# Searching among crystals of space group P-43m for a set value of transverse speed of sound

We look for a crystal among 13 crystals of space group P-43m whose transverse speed of sound is 4.12 km/s, to within 0.10 km/s. Each candidate is calculated in turn, using PET-MAD-S 1.6 in UPET 0.3.1. Earlier calculations provide one mean nearest-neighbour distance per candidate. The table lists these values.

\begin{tabular}{lr}
\hline
candidate & mean nearest-neighbour distance (Å) \\
\hline
Ga4Sb3P & 2.513 \\
Hf4PdPt3Ge4 & 2.642 \\
Mg4HfN4 & 2.092 \\
K4SnS4 & 2.766 \\
Cd4Se3S & 2.597 \\
Rb4SnS4 & 2.832 \\
SiSn3C4 & 2.024 \\
GaAl3As4 & 2.458 \\
Li4Zn4SbP3 & 2.517 \\
Cd4Te3Se & 2.748 \\
Al3GaSb4 & 2.673 \\
InB3As4 & 2.204 \\
In4As3P & 2.599 \\
\hline
\end{tabular}

The choice of candidates follows a trend seen in earlier results for crystals of space group P-43m. In these, a larger mean nearest-neighbour distance usually comes with a lower transverse speed of sound.

1. Candidate one is Hf4PdPt3Ge4. Its calculated transverse speed of sound is 2.13 km/s.
2. Too low, so we move to a smaller mean nearest-neighbour distance. The candidate is Mg4HfN4, at 2.092 Å. The calculation yields 4.20 km/s.

This is the crystal that was looked for. No further candidates need to be checked.